This section determines which biaxial strain in the (010) plane brings the mean nearest-neighbour distance of Pd2TeSe3 (P2_1) to 2.541 Å within 0.001 Å, using PBEsol in VASP. Calculations are available only at -2.25, -1.5, -0.75 and 0 %.

At 0 %, the starting point, the value is 2.563 Å. It is known that stretching a crystal usually moves its atoms apart. Given a result that is too high, the search continued with -1.5 %, which gave 2.551 Å. A straight line through the previous two results crosses the target at about -2.75 %. Taking the nearest available setting, -2.25 %, yields 2.541 Å. The value falls within the tolerance, which ends the search after three runs.

The table that follows gives each run from the preceding description in chronological order.

<table>
<tr><th>strain (%)</th><th>mean nearest-neighbour distance (Å)</th></tr>
<tr><td>0</td><td>2.563</td></tr>
<tr><td>-1.5</td><td>2.551</td></tr>
<tr><td>-2.25</td><td>2.541</td></tr>
</table>